Finding the pressure that gives SiO2 (C222_1) a chosen volume per atom

For SiO2 (C222_1) I look for the pressure at which the volume per atom comes to 13.22 Å³, within 0.10 Å³, using r2SCAN calculations in the unnamed code. I can only run the calculation at 0, 1.5, 3 and 4.5 GPa, so I will restrict the search to these settings.

To start, I take 0 GPa and get 14.88 Å³. So far the result is too high, and I know that pressure lowers the volume per atom. That points me to 1.5 GPa. It gives 13.91 Å³. The linear estimate from the last two runs is about 2.6 GPa. The nearest setting I can use is 3 GPa, and there I obtain 13.25 Å³. The result lies within the tolerance of the target, so I am done after three runs.